SiO2 (P3_121): thickness of a film with (0001) faces required for a target electron affinity

Search over the thickness of a film with (0001) faces for SiO2 (P3_121), target electron affinity 4.86 eV, tolerance 0.01 eV. Method PBE, program Quantum ESPRESSO. Only the following settings are open for runs: 7.4, 9.2, 11 and 12.9 Å.

Run 1, at 12.9 Å, gives 4.65 eV. The starting setting was the end of the available range, and its value was too low. The search can move in one direction only. Next: 11 Å, giving 4.67 eV.

Same direction, further: run at 9.2 Å, giving 4.72 eV. Not yet far enough. Continuing in the same direction to 7.4 Å gives 4.87 eV. That meets the target 4.86 eV within tolerance. Search stopped after four runs.